**Searching among crystals of space group P2_1/m that contain oxygen for a target Young's modulus**

For a set of 9 crystals of space group P2_1/m that contain oxygen, the task is to find one with a Young's modulus of 42 GPa, within 7 GPa. Candidates are calculated one by one with PBEsol in VASP. For each candidate, the formation energy was already available from earlier calculations:

```
candidate    formation energy (eV/atom)
MgZnCdO3                        -1.7130
NaClO3                          -0.7698
WMoO6                           -2.1043
Li2H4BrClO2                     -1.3984
ZrHfO4                          -3.5923
TiSnO3                          -2.4048
LuScO3                          -3.6567
LuYO3                           -3.7055
NaHO                            -1.3699
```

Earlier results for crystals of space group P2_1/m that contain oxygen show that those with a higher formation energy mostly have a lower Young's modulus. This was used to guide the choice of the next candidate.

For the first candidate, MgZnCdO3, the result is 160 GPa. The result is above the target, so we choose a crystal with a higher formation energy, namely NaClO3 (-0.7698 eV/atom). It gives 19 GPa. This is too low, so a crystal with a lower formation energy is next: NaHO, whose formation energy is -1.3699 eV/atom. It gives 39 GPa. This is within the tolerance, and the search ended after three runs with this crystal.